The question is which biaxial strain in the (100) plane gives Ge2Se3S (C2) a band gap of 1.66 eV, to within 0.01 eV. I answered it with PBEsol calculations in GPAW 26.7.0. Relaxation was done separately, with PBE. Runs are only available at -1, 0, +1 and +2 %.

First run at 0 %, result 1.69 eV. That is too high, and one run doesn't tell which way to go, so I tried +1 %: 1.72 eV. Drawing a straight line through the last two results gives about −1.0 %. At −1 %, the closest setting, the result is 1.65 eV. That is close enough, so the search stops after three runs.